### Target volume per atom for Si8Ge5C (R3m): search over the biaxial strain in the (0001) plane

It is to be determined at which biaxial strain in the (0001) plane a volume per atom of 18.7 Å³ ± 0.1 Å³ is obtained for Si8Ge5C (R3m). r2SCAN calculations are run in VASP 6.6.1 for this. Runs can be performed at the following settings only: -3, -2, -1 and 0 %.

First, 0 % is tried. This gives 19.6 Å³.

It is known that stretching a crystal usually gives it more volume. With the current value too high, the search was therefore moved to -1 %, which gave 19.3 Å³.

The last two runs are joined by a straight line, which meets the target at about -3.0 %. The nearest setting, -3 %, gives 18.7 Å³.

The target of 18.7 Å³ is reached within the tolerance. No further settings were tried.